### Solution: choosing one of the crystals that contain silicon by its density

I want to find, among 11 crystals that contain silicon, one with a density of 3.18 g/cm³ within 0.20 g/cm³. Each candidate is calculated separately with PBE in VASP. I use the known mean atomic mass of the candidates, given in the following table.

| candidate | structure | mean atomic mass (u) |
|---|---|---|
| Si2GeF4 | I4/mmm | 29 |
| SiO2 | Pn-3m | 20 |
| Lu4SiF | P4/mmm | 124 |
| Si2Sn | P1 | 58 |
| MgSi2C2 | I4/mmm | 21 |
| Ru2SiGe3 | P6_3/mmc | 75 |
| Si3B | I4/mmm | 24 |
| SiB2 | P-6m2 | 17 |
| Si2Cl | antifluorite | 31 |
| SrSi3 | P6_3/mmc | 43 |
| TaSi3 | Cu3Au type | 66 |

In earlier results for crystals that contain silicon, the density is mostly higher when the mean atomic mass is higher. This tells me which candidate to try.

First I calculate Ru2SiGe3: 6.70 g/cm³.

To bring the value down I need a lower mean atomic mass, so I calculate Si3B (24 u) and find 3.18 g/cm³.

This crystal is the answer, and I need no further candidates.